# Tuning the mean nearest-neighbour distance of Fe3SnPb (R-3m) by shear strain between [0001] and [1-100]

Using SevenNet with SevenNet-l3i5, we searched for the shear strain between [0001] and [1-100] that brought the mean nearest-neighbour distance of Fe3SnPb (R-3m) to 2.6263 Å, within a tolerance of 0.0010 Å. Only the settings 0, +1.8, +3.6 and +5.4 % were available for the calculations.

A first calculation was performed at 0 % and yielded 2.6351 Å.
With the first result too high at an end of the available range, all remaining candidates lay on a single side. +1.8 % was tried next and gave 2.6256 Å.
With this value within the tolerance, the search ended.